Task: find which of 15 crystals that contain tantalum has a density of states near the Fermi level of 2.109 states/eV per atom, within 0.030 states/eV per atom. Density of states near the Fermi level is calculated one candidate at a time with AM05 in VASP. Before the calculations, each structure was relaxed with PBE.

Mean atomic mass is already known for each candidate:

<table>
<tr><th>candidate</th><th>mean atomic mass (u)</th></tr>
<tr><td>ScTaFe3Pt3 (P-4m2)</td><td>122</td></tr>
<tr><td>Hf2Ta3C5 (C2/m)</td><td>96</td></tr>
<tr><td>TaNb3N4 (Pm)</td><td>64</td></tr>
<tr><td>Ta2Nb3N5 (R-3m)</td><td>71</td></tr>
<tr><td>Ba2TaBiO6 (P4/mmm)</td><td>76</td></tr>
<tr><td>TaMoN2 (R-3m)</td><td>76</td></tr>
<tr><td>TaMnP (P4/nmm)</td><td>89</td></tr>
<tr><td>TaNb2P3 (P-3m1)</td><td>77</td></tr>
<tr><td>TiTaAl4 (Amm2)</td><td>56</td></tr>
<tr><td>ZrTa2 (cubic Laves)</td><td>151</td></tr>
<tr><td>TaNb2N3 (P-3m1)</td><td>68</td></tr>
<tr><td>KTi2TaO6 (P4mm)</td><td>41</td></tr>
<tr><td>Ta2Nb3P5 (R-3m)</td><td>80</td></tr>
<tr><td>TaNbCN (P3m1)</td><td>75</td></tr>
<tr><td>Ba2TaPO6 (P4/mmm)</td><td>58</td></tr>
</table>

In earlier results for crystals that contain tantalum, the mean atomic mass and the density of states near the Fermi level mostly rise together. A candidate with a higher mean atomic mass is therefore expected to have a higher density of states near the Fermi level.

TaNb2P3 is calculated first and gives 0.719 states/eV per atom. ZrTa2 follows, chosen for its higher mean atomic mass of 151 u. Result: 2.114 states/eV per atom. This is close enough to 2.109 states/eV per atom. The crystal sought has been found after two runs.